At what volume per atom does the pressure of Zr (fcc) reach -0.1 GPa, within 1.0 GPa? Calculations with RPBE in VASP answer this. The available settings are 20.96, 21.913, 22.866, 23.818, 24.771, 25.724 and 26.677 Å³. No others can be computed.

The first setting tried is 24.771 Å³. It yields -3.0 GPa.

So far the result is too low. We know that a smaller volume means a higher pressure. That points to 23.818 Å³, which gives 0.1 GPa.

That is within the tolerance, so no further run is needed. Total: two runs.

The exact value -0.1 GPa would fall at roughly 23.879 Å³, by interpolation between runs.